This brief searches 10 films with (10-10) faces that contain ruthenium for one whose density of states near the Fermi level is 1.147 states/eV per atom, to within 0.020 states/eV per atom. Each candidate is calculated in turn with PBEsol, using the unnamed code.

For each candidate, the mean nearest-neighbour distance is already available from earlier calculations.

| candidate | crystal structure | film | mean nearest-neighbour distance (Å) |
|---|---|---|---|
| Ru2B3(10-10) | P6_3/mmc | 10.0 Å | 2.00 |
| Al2Ru(10-10) | CdI2 type | 4.9 Å | 2.45 |
| Al5Ru3Ge(10-10) | – | 15 Å, Ge at the surface | 2.52 |
| IrRu(10-10) | P-3m1 | 9.4 Å | 2.60 |
| FeRu4(10-10) | – | 12 Å, Fe at the surface | 2.57 |
| ZrRuAs(10-10) | P-62m | 22.7 Å | 2.58 |
| Ru(10-10) | hcp | 11.6 Å | 2.61 |
| NiRu4(10-10) | – | 12 Å, Ni at the surface | 2.56 |
| Al4NiIr2Ru(10-10) | R-3m | 4.8 Å | 2.47 |
| CuRu4(10-10) | – | 12 Å, Cu at the surface | 2.61 |

Among films with (10-10) faces that contain ruthenium, a larger mean nearest-neighbour distance mostly goes with a higher density of states near the Fermi level, according to earlier results. The search uses this to choose the next candidate.

We start with Ru2B3(10-10), which gives 0.330 states/eV per atom. Since the value is too low, we turn to Al4NiIr2Ru(10-10), with a larger mean nearest-neighbour distance of 2.47 Å. The result is 0.735 states/eV per atom. To bring the value up, the search moves to a larger mean nearest-neighbour distance. With 2.61 Å, Ru(10-10) is chosen, and it gives 1.147 states/eV per atom. With this result, the search has found its crystal after three runs.